**Matching a wanted minimum direct gap within crystals that contain caesium**

We want a crystal with a minimum direct gap of 2.677 eV, give or take 0.200 eV, from a set of 11 crystals that contain caesium. Each candidate gets its own HSE06@PBE calculation in GPAW. Before the calculations, each structure was relaxed with r2SCAN. Already known for all candidates is the mean atomic mass, listed below.

```
candidate,structure,mean atomic mass (u)
CsCl,CsCl type,84.2
Cs2ZrBr6,Fm-3m,92.9
CsF,rock salt,76.0
CsN3,P4/mmm,43.7
CsAuO,Cmcm,115.3
Cs4SnPb3Br12,Im-3m,111.5
CsPbIBr2,Amm2,125.4
Cs2K3AgTeO2,P-4m2,72.3
Cs3ZnBr5,I4/mcm,96.0
CsBr,CsCl type,106.4
CsPbIBr2,P4/mmm,125.4
```

The choice is guided by earlier results for crystals that contain caesium. There, crystals with a higher mean atomic mass mostly had a smaller minimum direct gap.

Candidate one is CsF, which gives 7.727 eV. That is above the target. A crystal with a higher mean atomic mass should help, so CsPbIBr2 (Amm2) (125.4 u) is next, giving 1.867 eV. By a linear estimate, the target needs a mean atomic mass of about 118.6 u. Among the remaining crystals, CsAuO is closest at 115.3 u. Its result is 2.575 eV. Found it after three runs. The search ends.